## Share of Rh replaced by Ni required for a target lattice parameter a in Rh (fcc)

To find at which share of Rh replaced by Ni the lattice parameter a of Rh (fcc) comes to 3.773 Å, within 0.020 Å, we ran calculations with PBE in VASP. The available settings are limited to 0, 25, 75 and 100 %, and no runs are possible between or beyond them.

The first run, at 0 %, gives 3.829 Å. The starting setting sat at the edge of what is available, and the value it produced is too high. That leaves only settings on one side. Running 75 % next gives 3.618 Å. A straight line through the last two runs reaches the target at about 20 %. The nearest available setting is 25 %, which gives 3.774 Å. The run at 25 %, with 3.774 Å, meets the target of 3.773 Å. This took three runs in total.

The following table gives each run in turn, in the same order as the calculations were done.

```
share replaced (%)  a (Å)
0                   3.829
75                  3.618
25                  3.774
```